## ZrPtSe2S2 (single layer): maximum zone-centre phonon frequency without LO shift as a function of biaxial strain in its plane

The aim was to find the biaxial strain in its plane at which the maximum zone-centre phonon frequency without LO shift of ZrPtSe2S2 (single layer) reached 363.5 cm⁻¹, within 0.9 cm⁻¹. This was determined by calculations with r2SCAN in VASP 6.6.1. The calculations were restricted to -0.75, 0, +0.75 and +1.5 %, and no other settings were available.

The initial setting was 0 %, for which 371.1 cm⁻¹ was obtained. Being too high, the result called for a second run, since one run alone did not indicate the direction. At +1.5 %, the value was 361.6 cm⁻¹. The target lay between the results at 0 % and +1.5 %, so the next run was made at +0.75 %, between the two. It gave 366.2 cm⁻¹. The target of 363.5 cm⁻¹ lay between the results for the neighbouring settings +0.75 % and +1.5 %, but neither came within the tolerance. The closer of the two was +1.5 %, with 361.6 cm⁻¹. A straight-line interpolation between the two results placed the target at about +1.19 %.